Which of the 15 crystals that contain indium has a mean nearest-neighbour distance of 2.67 Å, within 0.03 Å? We calculate the mean nearest-neighbour distance of one candidate after another with PET-MAD-S 1.6 in UPET 0.3.1.

For each candidate, the mean atomic mass is known in advance, as the following table shows.

\begin{tabular}{lrr}
\hline
candidate & structure & mean atomic mass (u) \\
\hline
In3Ag7Au2 & Amm2 & 124.5 \\
Al2In2AsP3 & Pmm2 & 56.4 \\
Ga3In2N5 & R3m & 50.9 \\
AlGaIn3As2P3 & Cm & 68.4 \\
InAlN2 & Pmc2\_1 & 42.5 \\
ScInBiN3 & I4mm & 68.5 \\
Al2In2SbAs3 & Pmm2 & 78.8 \\
Al2In2Sb3P & Pmm2 & 85.0 \\
InSe & Pnnm & 96.9 \\
ScGa2InN4 & P1 & 44.4 \\
Al2InP3 & P3m1 & 43.6 \\
AlGa2InSb4 & P3m1 & 96.0 \\
AlInAu2S4 & P222\_1 & 83.0 \\
Ga2In2SbP3 & Pm & 73.0 \\
GaIn3P4 & I422 & 67.3 \\
\hline
\end{tabular}

Within crystals that contain indium, those with a higher mean atomic mass have in earlier results mostly shown a larger mean nearest-neighbour distance, so the mean atomic mass serves as a guide when choosing among the candidates.

The first candidate is AlGaIn3As2P3, whose mean nearest-neighbour distance comes out at 2.44 Å.

As this falls short, the next choice is AlInAu2S4, whose mean atomic mass of 83.0 u is higher, and its result is 2.34 Å.

The result for AlInAu2S4 does not follow the expected trend and lies further from the target. So the mean atomic mass is not all that counts, and the search goes on. Since the result is below the target, we turn to a crystal with a higher mean atomic mass, namely InSe (96.9 u). It gives 2.64 Å.

The search is thus finished after three runs, since this crystal is the one we set out to find.